For HfSi2O6 (C222), the strain along [010] under uniaxial stress was sought at which the calculated volume per atom equals 16.83 Å³ within 0.01 Å³. All runs used MACE-MPA-0+D3(BJ) in MACE. Runs are restricted to -2, -1, 0, +1 and +2 %.

The first run, at 0 %, gives 16.88 Å³.

So far the result is too high, and stretching a crystal usually gives it more volume. The search therefore moves to -2 %, where the value is 16.78 Å³.

From a straight line through the two most recent results, the target should be met at roughly -1.0 %. At -1 %, the nearest available setting, the result is 16.83 Å³.

Since this is within the tolerance, no further runs are needed, and the search is complete after three runs.